# Which biaxial strain in the (001) plane gives Hf2NiRu (P4/mmm) the wanted Fermi velocity

The question is at which biaxial strain in the (001) plane the Fermi velocity of Hf2NiRu (P4/mmm) reaches 4.105 ×10⁵ m/s, within 0.020 ×10⁵ m/s. I answered it with PBEsol calculations in Quantum ESPRESSO. We can only run the calculations at -1, 0, +1 and +2 %.

The first setting is -1 %. The result is 4.230 ×10⁵ m/s. With the first run at the limit of the range giving a value that was too high, every remaining setting lies on one side of it. Next in line was 0 %, which gave 4.117 ×10⁵ m/s. This meets the target of 4.105 ×10⁵ m/s within the tolerance, and the search stops after two runs.